Finding the share of Te replaced by Se that gives TeO3 (Pnma) the right volume per atom

This search looks for the share of Te replaced by Se that brings the volume per atom of TeO3 (Pnma) to 12.02 Å³, to within 0.08 Å³, using MACE-MPA-0+D3(BJ) in MACE 0.3.16. Because runs can only be performed at 0, 25, 50, 75 and 100 %, the question comes down to choosing among these settings.

Starting at 75 %, the calculation returns 10.86 Å³. The result lies below the target. To find out which way to go, a second run is made at 100 %, and it gives 10.42 Å³. A straight line through the last two runs reaches the target at about 9 %. The nearest available setting is 0 %, which gives 12.04 Å³. That falls inside the tolerance, which brings the search to a close.